The density of LaCu2 (P6/mmm) should come to 7.751 g/cm³ (tolerance 0.030 g/cm³). The pressure is varied, and each setting is calculated with PBEsol in Quantum ESPRESSO 7.5. Runs can be done only at 0, 1.5, 3, 4.5 and 6 GPa.

Beginning with 0 GPa, the value comes out at 7.455 g/cm³. So far the value is too low. Known from physics: pressure raises the density. Next run uses 3 GPa and gives 7.756 g/cm³.

This meets the target of 7.751 g/cm³. Search ends. An interpolated estimate for exactly 7.751 g/cm³ is about 2.95 GPa.